The aim was to find, among 11 crystals of space group Cmcm, a crystal with a density of 4.410 g/cm³ within 0.300 g/cm³. Calculations used LDA in VASP, one candidate after another. For each candidate, the table gives the known mean atomic mass.

```json
[
  {"candidate": "AgAuS", "mean atomic mass (u)": 112},
  {"candidate": "Al", "mean atomic mass (u)": 27},
  {"candidate": "VMnO4", "mean atomic mass (u)": 28},
  {"candidate": "WSiGe", "mean atomic mass (u)": 95},
  {"candidate": "VAlO4", "mean atomic mass (u)": 24},
  {"candidate": "VInO4", "mean atomic mass (u)": 38},
  {"candidate": "CoNi2Si6", "mean atomic mass (u)": 38},
  {"candidate": "VGaO4", "mean atomic mass (u)": 31},
  {"candidate": "LiV2O5", "mean atomic mass (u)": 24},
  {"candidate": "NbSi2", "mean atomic mass (u)": 50},
  {"candidate": "MoB", "mean atomic mass (u)": 53}
]
```

Earlier results for crystals of space group Cmcm show that those with a higher mean atomic mass mostly have a higher density. We used this to guide the choice.

For WSiGe, the first candidate, the density is 11.286 g/cm³. The value is too high. The next candidate, VAlO4, has a lower mean atomic mass of 24 u and gives 3.745 g/cm³. A straight line through the last two results points to a mean atomic mass near 30 u. The nearest candidate left is VGaO4 (31 u), and it gives 4.584 g/cm³. This is the crystal that was sought.